Calculations with RPBE in GPAW are used to determine the biaxial strain in the (0001) plane at which the band gap of WMoTe2Se2 (P3m1) equals 0.22 eV, within 0.01 eV. The crystal structures had been relaxed with rVV10 before these calculations were made. It is assumed that runs are possible at 0, +0.75, +1.5 and +2.25 % and at no other settings.

A first run is made at 0 %, and a value of 0.42 eV is obtained.

The first run was made at the extreme setting, and the value obtained is too high. Only settings on one side remain, so +1.5 % is taken next. It gives 0.30 eV.

From a linear estimate based on the last two results, the target should be reached near +2.50 %. The run is therefore made at +2.25 %, the closest setting available, and 0.21 eV is obtained.

The result agrees with the target within the tolerance, so the search is stopped after three runs.